### The mean nearest-neighbour distance of WS2 (single layer) as a function of biaxial strain in its plane, with a search for a target value

Using Stillinger-Weber in LAMMPS, I searched for the biaxial strain in its plane that gives WS2 (single layer) a mean nearest-neighbour distance of 2.396 Å, within 0.001 Å. The available settings are -1, -0.5, 0, +0.5 and +1 %, and I have no runs between them.

My first run is at 0 % and yields 2.389 Å. So far the result is too low, and stretching a crystal usually moves its atoms apart. I therefore tried +1 % next and got 2.402 Å.

The last two runs, joined by a straight line, point to about +0.54 %. I take +0.5 % as the nearest setting and obtain 2.396 Å. With this, the search is done. The result is within the tolerance, and it took three runs.